# Target density of Ni3PtSi3Ge (Pm): scan over biaxial strain in the (010) plane

This search looked for the biaxial strain in the (010) plane at which Ni3PtSi3Ge (Pm) had a density of 8.26 g/cm³, within 0.01 g/cm³. All runs used PET-OMat-S in UPET 0.3.1. The available settings were -1.2, 0, +1.2 and +2.4 %, and no runs were made at other values.

The search began with a run at 0 % and a result of 8.21 g/cm³. So far the value had been too low. It is established that stretching a crystal usually lowers its density, so −1.2 % was chosen for the next run, and it gave 8.26 g/cm³. This was close enough to the target, and we stopped the search at that point.